We want to know at which isotropic strain the energy above the undeformed crystal of SnO2 (rutile) comes to 19 meV/atom, give or take 3 meV/atom. The calculations were done with PBEsol in the unnamed plane-wave code. Keep in mind that we can run it at +0.6, +1.2, +1.8, +2.4 and +3 %, and at no other setting.

The first run was at +1.2 %, with a result of 9 meV/atom. The value so far is too low. Since the energy rises as the crystal is deformed further, the next setting belongs on the side that corrects this, so I tried +2.4 %, which gives 35 meV/atom.

The target lies between the results at +1.2 % and +2.4 %, so the next run was at +1.8 %, in between. It gave 20 meV/atom. That meets the target within the tolerance, so there was no need to go further. In all, the search used three runs.